Finding the pressure that gives YAlInN3 (Imm2) the mean nearest-neighbour distance we want

Our goal here is a mean nearest-neighbour distance of 2.134 Å for YAlInN3 (Imm2), within 0.002 Å. We vary the pressure and calculate each setting with r2SCAN in VASP 6.6.1. Here the calculations cover 0, 4, 8 and 16 GPa and no other settings.

Our first try is at 0 GPa, and it comes out at 2.177 Å. Right now we are too high. Here the physics helps: pressure usually brings the atoms closer together. That points us to 8 GPa, which gives 2.154 Å.

A straight line through our last two results says about 15.0 GPa. We pick 16 GPa, the setting nearest to it, and get 2.133 Å. This one lands close enough to 2.134 Å, inside the tolerance, and the search ends.

Below, the runs appear in the order we made them, each one as described above.

<table>
<tr><th>pressure (GPa)</th><th>mean nearest-neighbour distance (Å)</th></tr>
<tr><td>0</td><td>2.177</td></tr>
<tr><td>8</td><td>2.154</td></tr>
<tr><td>16</td><td>2.133</td></tr>
</table>